Target formation energy in crystals of three elements

Target: a formation energy of -0.970 eV/atom, within 0.040 eV/atom. Candidates: 11 crystals of three elements. Method: WC in SIESTA, one candidate at a time.

For each candidate, the mean nearest-neighbour distance is known from earlier calculations. The table shows these values.

| candidate | structure | mean nearest-neighbour distance (Å) |
|---|---|---|
| AlGa5N6 | P3m1 | 1.9399 |
| NaAgO | P4/mmm | 2.1637 |
| MnInNi2 | Heusler | 2.5852 |
| In5Sb4As | R3m | 2.7795 |
| Si3Pb3N8 | Pm | 1.8760 |
| Zn3SeS2 | P6_3mc | 2.3544 |
| AlFe2Co3 | P-3m1 | 2.4321 |
| Sr6CaLa7 | Pm | 3.7515 |
| ZrNi2Sn | P6_3/mmc | 2.5904 |
| AgAuSn3 | C2 | 2.7944 |
| TiNb5N6 | Cmmm | 2.1617 |

Among crystals of three elements, a larger mean nearest-neighbour distance mostly goes with a higher formation energy. Earlier results show this, and the search uses it. We start with TiNb5N6. It gives -1.513 eV/atom. Below the target, so we move to a larger mean nearest-neighbour distance. In5Sb4As has 2.7795 Å and gives -0.093 eV/atom. A linear estimate from the last two results gives a mean nearest-neighbour distance of about 2.3979 Å. The closest remaining candidate is AlFe2Co3, at 2.4321 Å. The result is -0.264 eV/atom. Too high. We pick a candidate with a smaller mean nearest-neighbour distance, NaAgO (2.1637 Å). The result is -0.783 eV/atom. After four runs, the search stopped without a hit. The expected range for the mean nearest-neighbour distance is 2.1617 Å to 2.1637 Å. This follows from the results and the rule used to pick candidates. No untried candidate is inside this range. The best result was -0.783 eV/atom, for NaAgO.